## Screening crystals with the rock-salt structure by refractive index

Among 11 crystals with the rock-salt structure, which one has a refractive index of 2.44, to within 0.05? Each candidate is calculated in turn with LDA, using Quantum ESPRESSO.

For each candidate the band gap is known from earlier work, and the values are shown below.

| candidate | band gap (eV) |
|---|---|
| CaTe | 1.15 |
| RbF | 5.67 |
| BaSe | 1.70 |
| SrSe | 1.90 |
| LiI | 4.28 |
| AgCl | 0.63 |
| GaN | 0.56 |
| CaSe | 1.70 |
| BaS | 1.88 |
| MgSe | 1.70 |
| LiF | 9.77 |

In earlier results for crystals with the rock-salt structure, crystals with a larger band gap have usually had a lower refractive index. The search makes use of this trend.

Our first candidate, GaN, gives 2.81.

Since the value is too high, we try BaS, whose band gap is larger at 1.88 eV. The result is 2.27.

The value lies below the target, and the next choice is therefore AgCl, with a smaller band gap of 0.63 eV. Its result is 2.42.

As this falls within the tolerance, the search ends with this crystal, after three runs in total.